### How to pick, from crystals that contain arsenic, a crystal with a chosen mean nearest-neighbour distance

Using PBE in CP2K 2026.2, we calculate the mean nearest-neighbour distance of one candidate at a time, looking among 11 crystals that contain arsenic for one that gives 2.481 Å within 0.010 Å. Before starting, it helps to list what we already know: the mean atomic mass of every candidate.

| candidate | mean atomic mass (u) |
|---|---|
| CuAsF4 (Cmmm) | 35.7 |
| Ga2In3As2P3 (R3m) | 72.7 |
| Ag2As2Te2SeS3 (Cm) | 79.6 |
| Al2In5As3P4 (R3m) | 69.8 |
| TiNi4As2 (P4_2/mnm) | 61.8 |
| Mg3BiAs (Pmm2) | 71.4 |
| Al5As2P3 (R3m) | 37.8 |
| Sc2ZrAs2S2 (Pmmm) | 56.4 |
| RbZn2AsS (I-4m2) | 64.6 |
| HfAs (rock salt) | 126.7 |
| LiZnAs (half-Heusler) | 49.1 |

For crystals that contain arsenic, earlier results suggest that a higher mean atomic mass usually goes with a larger mean nearest-neighbour distance. This helps us decide which candidate to try. Our first calculation is for CuAsF4, with a result of 2.122 Å. Since the value falls short, we look for a higher mean atomic mass. Ag2As2Te2SeS3 has 79.6 u, and its result is 2.481 Å. This lies within the tolerance, so the search ends with this crystal.